### Determination of the biaxial strain in the (0001) plane that yields a target density of states near the Fermi level in ReSnSe2S2 (P3m1)

For ReSnSe2S2 (P3m1), the biaxial strain in the (0001) plane is sought at which the density of states near the Fermi level comes to 0.49 states/eV per atom, with a tolerance of 0.01 states/eV per atom. The runs are r2SCAN+D3(BJ) calculations performed in VASP. The available runs are restricted to -3, -2, -1 and 0 %, and no intermediate settings can be computed.

The search begins at 0 %, where the value is 0.38 states/eV per atom. The search began at an extreme of the available settings. The value obtained there was too low, which leaves only settings on one side. Of these, −1 % is taken next and gives 0.41 states/eV per atom. A straight line through the last two runs reaches the target at about −3.7 %. The nearest available setting, −3 %, gives 0.49 states/eV per atom. The target, 0.49 states/eV per atom, is thus reached within the tolerance after three runs.

All runs discussed in this section are summarised in the table below, in the order of execution.

```
strain (%)  DOS within 0.4 eV of the Fermi level (states/eV per atom)
0                                                                0.38
−1                                                               0.41
−3                                                               0.49
```